**Pressure needed for a chosen mean nearest-neighbour distance in WC3O8 (C2)**

We look for the pressure at which WC3O8 (C2) has a mean nearest-neighbour distance of 1.4218 Å. A deviation of up to 0.0007 Å is accepted. Each run is a PBEsol calculation with VASP 6.6.1. Runs are only possible at 0, 4, 8 and 16 GPa.

Starting point: 0 GPa. This gives 1.4362 Å. The search stands at a value that is too high. It is known that pressure usually brings the atoms closer together. Following that, the next setting is 8 GPa. It gives 1.4287 Å. The last two runs suggest, by a straight line, a setting of about 15.4 GPa. The closest we can use is 16 GPa. It gives 1.4217 Å. This matches 1.4218 Å within the tolerance. No further runs are needed.